Selecting among crystals that contain bromine by density

Here the aim is to find, among 13 crystals that contain bromine, one with a density of 4.53 g/cm³, within 0.10 g/cm³. The calculations use PET-OMAD-S in UPET and cover one candidate at a time.

The table lists each candidate with its mean atomic mass, which is already known.

\begin{tabular}{lrr}
\hline
candidate & structure & mean atomic mass (u) \\
\hline
Cs2Cu2Br3Cl3 & Fmm2 & 74 \\
KInBr2 & P-3m1 & 78 \\
Cs2InAgBr3Cl3 & Cmcm & 83 \\
CuAgBr2 & P4/mmm & 83 \\
CsHgBr3 & cubic perovskite & 115 \\
Rb2IBrO6 & R3m & 47 \\
Cs2CdPbBr6 & Fm-3m & 106 \\
Mg4SbBr2N & I-4m2 & 49 \\
Cs2TiBr2Cl4 & Imm2 & 68 \\
K3NaBr4 & Pm-3m & 57 \\
Ca6As2Br3Cl3 & P4mm & 53 \\
K2SnBr6 & Fm-3m & 75 \\
Zn4Cd2Hg2P4BrCl3 & Fmm2 & 75 \\
\hline
\end{tabular}

For crystals that contain bromine, a higher mean atomic mass mostly goes with a higher density. The search uses this as a guide. The first candidate is Mg4SbBr2N. Its density comes out as 3.93 g/cm³. Since this is too low, Cs2TiBr2Cl4 is chosen next. Its mean atomic mass, 68 u, is higher. It gives 3.69 g/cm³. The value for Cs2TiBr2Cl4 does not follow the rule of thumb. It moved away from the target. Other factors besides the mean atomic mass matter. The search continues. To bring the value up I need a higher mean atomic mass, so I calculate Cs2InAgBr3Cl3 (83 u) and find 4.55 g/cm³. The value is close enough to 4.53 g/cm³. This crystal is therefore the answer.